To locate the pressure at which AgAu4Pd (P-6m2) attains a lattice parameter c of 5.3893 Å within 0.0060 Å, we performed PBEsol calculations in VASP at several settings. The setup permits computations at 0, 3, 6, 9 and 12 GPa, and no further settings are included in the series.

The first run, at 0 GPa, gives 5.5010 Å. As the current result is too high and pressure usually shortens the lattice parameters, the search continues on the side this indicates, with 3 GPa. That run gives 5.4698 Å.

The linear estimate from the last two runs places the target at roughly 10.7 GPa, so the next run is made at 12 GPa, the nearest setting available. It gives 5.3898 Å. The search thus ends at 12 GPa, where the value of 5.3898 Å agrees with the target within the tolerance. It took three runs.